For ZnCu2GeS4 (Ama2), we need the biaxial strain in the (100) plane at which its volume per atom comes to 18.376 Å³ within 0.020 Å³. We find it with PBEsol runs in VASP 6.6.1. Any run has to use one of -1.5, -0.75, 0, +0.75 and +1.5 %.

At 0 %, the first result is 18.505 Å³. The value so far is too high. Since stretching a crystal usually gives it more volume, the next run uses -1.5 %, which gives 18.260 Å³.

From a straight line through the two latest results, the target should lie near -0.79 %. The closest setting, -0.75 %, gives 18.383 Å³. This lies within the tolerance of the target, so the search ends after three runs.

The following table gives each run in turn, from first to last.

| strain (%) | volume per atom (Å³) |
|---|---|
| 0 | 18.505 |
| -1.5 | 18.260 |
| -0.75 | 18.383 |